Which of 13 crystals of space group P1 has a band gap of 2.89 eV, within 0.10 eV? I calculated the band gap with PBEsol in VASP, one candidate at a time.

For each candidate, the mean nearest-neighbour distance is already known from earlier calculations. I collect these values in the following table.

```
candidate,mean nearest-neighbour distance (Å)
MgZnCd2Te2Se2,2.564
CdHg4Te4Se,2.740
Hg4TeSeS2,2.595
K4ZnCd3O6,2.235
Pd5Pt3Se8,2.430
Cd4AsPCl2,2.513
AlGa3InBP6,2.212
La3Y3TaNbSe14,2.670
HfV3Se8,2.494
Mg5ZnAl4N8,1.951
Zn4Si3GeN8,1.823
AlIn3P2O10,1.704
GeSn3Se2S6,2.357
```

I relied on a trend seen in earlier results for crystals of space group P1: where the mean nearest-neighbour distance is larger, the band gap mostly falls.

1. A first run for GeSn3Se2S6 gives 1.62 eV.
2. The result lies below the target, so the next candidate was Mg5ZnAl4N8, with a smaller mean nearest-neighbour distance of 1.951 Å. Its result is 2.39 eV.
3. Since the result is too low, the next candidate has a smaller mean nearest-neighbour distance. I chose Zn4Si3GeN8 (1.823 Å), which gives 3.06 eV.

After three runs, the search ends without a match. From the results so far and the rule that guided the search, I expected the wanted crystal to have a mean nearest-neighbour distance between 1.823 Å and 1.951 Å, but none of the untried candidates falls in that range. The closest result was that of Zn4Si3GeN8, at 3.06 eV.